### Selecting from crystals that contain hafnium by their band gaps

The task is to find, among 15 crystals that contain hafnium, one whose band gap is 3.917 eV within 0.300 eV. Candidates are calculated one by one with r2SCAN, using GPAW. Before these calculations, all structures were relaxed with PBE.

For every candidate the mean atomic mass is known in advance. The values are given below.

```json
[
  {"candidate": "BaHfMoO6 (F-43m)", "mean atomic mass (u)": 56},
  {"candidate": "HfSiSe (P4/nmm)", "mean atomic mass (u)": 95},
  {"candidate": "NaHf2CuSe5 (Cmcm)", "mean atomic mass (u)": 93},
  {"candidate": "ZrHfPb2O6 (R3m)", "mean atomic mass (u)": 78},
  {"candidate": "Ba2ZrHfO6 (Fm-3m)", "mean atomic mass (u)": 64},
  {"candidate": "HfSiGeS6 (P2)", "mean atomic mass (u)": 52},
  {"candidate": "Ba2HfO4 (I4/mmm)", "mean atomic mass (u)": 74},
  {"candidate": "Rb2HfF6 (P-3m1)", "mean atomic mass (u)": 51},
  {"candidate": "Hf3NbN4 (C2/m)", "mean atomic mass (u)": 86},
  {"candidate": "HfTiSi4 (Amm2)", "mean atomic mass (u)": 56},
  {"candidate": "HfN (NiAs type)", "mean atomic mass (u)": 96},
  {"candidate": "Zr4Hf3N7 (C2/m)", "mean atomic mass (u)": 71},
  {"candidate": "HfSi3O8 (Immm)", "mean atomic mass (u)": 33},
  {"candidate": "CsRbHfF6 (P3m1)", "mean atomic mass (u)": 57},
  {"candidate": "Zr2HfC3 (I4/mmm)", "mean atomic mass (u)": 66}
]
```

Previous results for crystals that contain hafnium indicate that a higher mean atomic mass mostly comes with a smaller band gap. Candidates are chosen with this in mind.

For Zr2HfC3, the first candidate, the calculation gives 0.000 eV. The result lies below the target. The next candidate therefore has a lower mean atomic mass, namely HfSi3O8 at 33 u, and gives 4.248 eV. Since the value exceeds the target, the search moves to Rb2HfF6, whose mean atomic mass of 51 u is higher. Its result is 7.943 eV. The result for Rb2HfF6 moved away from the target, against the rule of thumb, so the mean atomic mass is evidently not all that counts. The search therefore continues. With the last value too high, Ba2ZrHfO6 is taken next, as its mean atomic mass (64 u) is higher. The calculation yields 3.857 eV. That matches the target of 3.917 eV within the tolerance, so this is the crystal that was looked for.